The task is to find the pressure at which the mean nearest-neighbour distance of NiPdRh4S8 (F-43m) reaches 2.289 Å, within 0.002 Å. This is determined by calculations with MACE-MPA-0 in MACE. Runs are limited to 0, 1.5, 3 and 6 GPa.

The search starts at 0 GPa, with a result of 2.302 Å. The current result is too high. Since pressure usually brings the atoms closer together, the next run uses 3 GPa, on the side this indicates. It gives 2.276 Å. A straight line through the last two runs reaches the target at about 1.5 GPa. The nearest available setting is 1.5 GPa, which gives 2.288 Å. The deviation from the target is within the tolerance, which ends the search.